The question here is simple: which strain along [11-20] under uniaxial stress gives Cd2Sb2Te5 (P-3m1) a volume per atom of 29.49 Å³, to within 0.01 Å³? We answer it step by step with PET-OMat-S+D3(BJ) calculations in UPET. Runs are possible at 0, +0.75, +1.5 and +2.25 %, and at no other settings in between or beyond these.

Our first calculation is at +2.25 %. The result is 29.62 Å³. So far the value is too high. Since stretching a crystal usually gives it more volume, the next setting to try is +1.5 %, which gives 29.57 Å³. The last two runs define a straight line, which crosses the target near +0.30 %. The closest setting on offer is 0 %. It gives 29.49 Å³. This is near enough to 29.49 Å³, so we stop after three runs.

The table below lists every run described above, in the order in which they were carried out.

| strain (%) | volume per atom (Å³) |
|---|---|
| 2.25 | 29.62 |
| 1.5 | 29.57 |
| 0 | 29.49 |